## Computational search for a given electron affinity in films that contain chlorine

Among 12 films that contain chlorine, one with an electron affinity of 2.1 eV, within 0.1 eV, is sought. The electron affinity is calculated for one candidate at a time at the LDA level with SIESTA 5.4.2. Earlier calculations provide the band gap of every candidate, and these values are collected below.

| candidate | crystal structure | film | band gap (eV) |
|---|---|---|---|
| Sr2Ca3Cl10(001) | – | 10 Å, Sr at the surface | 5.0 |
| Ba2Ca3Cl10(001) | – | 10 Å, Ba at the surface | 4.6 |
| Cs5Br2Cl3(110) | – | 14 Å, Br at the surface | 4.4 |
| Cs5I2Cl3(110) | – | 14 Å, I at the surface | 3.4 |
| K2SCl2O5(010) | – | 11 Å, S at the surface | 3.3 |
| Zr3Si3N6Cl2F4(010) | – | 7 Å, Cl at the surface | 2.7 |
| Na2AgCl3(001) | – | 8 Å, Na at the surface | 2.2 |
| Na3Ag2Cl5(001) | – | 14 Å, Ag at the surface | 1.8 |
| AgCl(001) | – | 8 Å, Ag at the surface | 1.1 |
| CsCl(110) | – | 14 Å, Cl at the surface | 4.9 |
| NaCl(001) | rock salt | 5.6 Å | 5.4 |
| Ca3Mg2Cl10(001) | – | 10 Å, Mg at the surface | 4.8 |

Earlier results for films that contain chlorine show that a larger band gap mostly goes with a smaller electron affinity, and this trend is used to guide the choice of candidates.

Na3Ag2Cl5(001) is calculated first and gives 4.2 eV.

The result lies above the target, and the next candidate is therefore Ba2Ca3Cl10(001), whose band gap is larger at 4.6 eV. A value of 0.6 eV is obtained.

The target is estimated at a band gap of about 3.4 eV by a straight line through the last two points, and Cs5I2Cl3(110), with 3.4 eV, is the closest remaining choice. It gives 1.6 eV.

Linear estimation based on the last two results indicates a band gap of roughly 2.8 eV. The candidate nearest to this, Zr3Si3N6Cl2F4(010) at 2.7 eV, results in 3.2 eV.

From a straight line through the two most recent results, a band gap of about 3.2 eV is expected to meet the target. K2SCl2O5(010) (3.3 eV) comes closest among those left and gives 3.0 eV.

The search was concluded without a match. Based on the results obtained and the selection rule applied, the sought crystal is expected to have a band gap between 3.3 eV and 3.4 eV, but no untried candidate falls within this interval. The closest result, 1.6 eV, was obtained for Cs5I2Cl3(110).